At which biaxial strain in the (110) plane does the minimum direct gap of BaTiO3 (P4mm) reach 4.261 eV, within 0.010 eV? HISS+SOC calculations in the unnamed code answer this. Before these calculations, all structures had been relaxed with r2SCAN. No setting other than -2.4, -1.6, -0.8 and 0 % can be run.

Run one, at 0 %: 4.438 eV. An extreme setting was tried first and returned a value above the target. The search continues on the one side left, with -1.6 %, which gives 4.266 eV. This matches the target within the tolerance. The search ends here, after two runs.